Calculations with revPBE+D3(BJ) in CP2K determine at which biaxial strain in the (111) plane the density of BaB6 (Pm-3m) reaches 4.47 g/cm³ within 0.02 g/cm³. The accessible settings are limited to -1.5, 0, +1.5 and +3 %.

Starting at 0 %, the result is 4.42 g/cm³. The current value is too low, and stretching a crystal usually lowers its density. Accordingly, -1.5 % is tried next and yields 4.53 g/cm³. The search ends without a match: -1.5 % and 0 % are adjacent settings whose results bracket 4.47 g/cm³, but both lie outside the tolerance. 0 % comes closest, at 4.42 g/cm³, and a straight line between the two results meets the target near -0.7 %.